# Target transverse strain of Ta5Nb (P2/m): determination of the required strain along [001] under uniaxial stress

Sought is the strain along [001] under uniaxial stress at which Ta5Nb (P2/m) has a transverse strain of -0.90 %, within 0.09 %. Calculations with PET-MAD-S 1.6 in UPET are used. The settings available for runs are limited to -2.4, -1.2, +1.2 and +2.4 %.

The calculation at -2.4 % yields 1.00 %. It is known that a crystal that is stretched in one direction usually shrinks across it. With the current value too high, +1.2 % was therefore chosen next, and -0.40 % was obtained. A straight line through the last two runs reaches the target at about +2.5 %. The nearest available setting is +2.4 %, which gives -0.85 %. This is within the tolerance, and the search ends.